We want the mean nearest-neighbour distance of Ca3LiMgB3N6 (R-3m) to equal 1.7261 Å, within 0.0006 Å. The setting we vary is the biaxial strain in the (0001) plane. Each run is an r2SCAN calculation in the unnamed plane-wave code. Keep in mind that only a few settings are available. They are 0, +1.2, +2.4 and +3.6 %.

Our starting point is +3.6 %. There the calculation gives 1.7328 Å. The current value is too high. Here the physics helps, since stretching a crystal usually moves its atoms apart. The next setting is therefore +2.4 %. It gives 1.7294 Å. A straight line through the two latest points crosses the target at roughly +1.2 %. So we go to +1.2 %, the nearest setting. This gives 1.7261 Å. The target is reached at +1.2 %. The calculated value there is 1.7261 Å. We used three runs in total.

The table below lists every run described above, in the order in which it was made.

\begin{tabular}{lr}
\hline
strain (\%) & mean nearest-neighbour distance (Å) \\
\hline
3.6 & 1.7328 \\
2.4 & 1.7294 \\
1.2 & 1.7261 \\
\hline
\end{tabular}